Using MACE-MPA-0 in MACE 0.3.16, runs at several settings of the biaxial strain in the (001) plane are made until the strain normal to the plane of Nb (bcc) lies within 0.20 % of -0.88 %. The available settings are limited to -1.5, -0.75, +0.75 and +1.5 %.

We start at -0.75 %, which gives 0.76 %. Given that a crystal that is stretched in a plane usually gets thinner across it and that the present value is too high, the next run uses +0.75 %. Its result is -0.76 %. With this result inside the tolerance, the search is complete after two runs.